The question addressed here is at which pressure the lattice parameter a of BaSr2Hf4PbO12 (I4/mmm) reaches 5.83 Å, within 0.01 Å, and it is answered by PET-MAD-S 1.6+D3(BJ) calculations in UPET 0.3.1. Calculations are available only at 0, 5, 10 and 15 GPa, so the answer can be given only in terms of these settings.

A first calculation at 5 GPa gives a value of 5.78 Å. The present value is too low. Given that pressure usually shortens the lattice parameters, the appropriate step is towards 0 GPa, and the run at that setting returned 5.83 Å. This lies within the tolerance of the target, and the search therefore ends here.